Which share of Na replaced by Li gives Na5ReO6 (C2/m) the formation energy we want?

At which share of Na replaced by Li does the formation energy of Na5ReO6 (C2/m) reach -1.901 eV/atom, within 0.010 eV/atom? I answer this with PBEsol calculations in CP2K. For this exercise, runs are possible at 0, 40, 80 and 100 % only.

I start at 0 % and get -1.809 eV/atom.

Too high on the first run, at a setting that cannot be pushed further: so the remaining candidates all lie on one side. The next run uses 80 % and gives -2.018 eV/atom.

By a straight line through the two most recent points, the target lies at about 35 %. At 40 %, the closest setting I can use, I get -1.896 eV/atom.

The result lies within the tolerance, so I am done after three runs.

The table below lists all the runs I have just described, in the order in which I made them.

```
share replaced (%)  formation energy (eV/atom)
0                                       -1.809
80                                      -2.018
40                                      -1.896
```